The question is at which biaxial strain in the (0001) plane the volume per atom of GaBAsP (R3m) reaches 18.144 Å³, within 0.050 Å³. Calculations with optB88-vdW in SIESTA answer it. Calculations are available only at -1.2, 0, +1.2 and +2.4 %, so the answer must be chosen from these settings.

Starting at 0 % gives 17.784 Å³. The value so far is too low. Since stretching a crystal usually gives it more volume, the next run uses +2.4 %, which gives 18.508 Å³. A straight line through the two latest results gives about +1.2 % for the target. The nearest available setting, +1.2 %, yields 18.143 Å³. This agrees with the target of 18.144 Å³ within the tolerance, so the search ends after three runs.